Among 10 crystals that contain zinc, one with a minimum direct gap of 0.639 eV, within 0.040 eV, is sought. The minimum direct gap is calculated for one candidate after another with revPBE in GPAW. Prior to these calculations, the structures had been relaxed with PBE.

For every candidate, the mean atomic mass is already available, as listed below.

```json
[
  {"candidate": "Zn2GeSnO6", "structure": "R3", "mean atomic mass (u)": 41.81},
  {"candidate": "ZnCdHgS3", "structure": "P3m1", "mean atomic mass (u)": 79.09},
  {"candidate": "MgZn6CdS8", "structure": "P-42m", "mean atomic mass (u)": 49.09},
  {"candidate": "LiZnF3", "structure": "Cmcm", "mean atomic mass (u)": 25.86},
  {"candidate": "Zn2Be2SeS3", "structure": "P3m1", "mean atomic mass (u)": 40.49},
  {"candidate": "Mg3Zn2CdTe6", "structure": "P3m1", "mean atomic mass (u)": 90.14},
  {"candidate": "ZnCdSn2O6", "structure": "Cm", "mean atomic mass (u)": 51.12},
  {"candidate": "Zn2Cd2SeS3", "structure": "P3m1", "mean atomic mass (u)": 66.34},
  {"candidate": "Mg3Zn2CdS6", "structure": "P3m1", "mean atomic mass (u)": 42.37},
  {"candidate": "ZnGaS2Cl", "structure": "P2/m", "mean atomic mass (u)": 46.93}
]
```

Among crystals that contain zinc, a smaller minimum direct gap is mostly seen where the mean atomic mass is higher, according to earlier results. This guides the selection. The search starts with Zn2Cd2SeS3, giving 1.202 eV. This is too high, so a crystal with a higher mean atomic mass is taken next: ZnCdHgS3, with 79.09 u. It gives 0.612 eV. The target value of 0.639 eV is reached with this crystal, after two runs in total.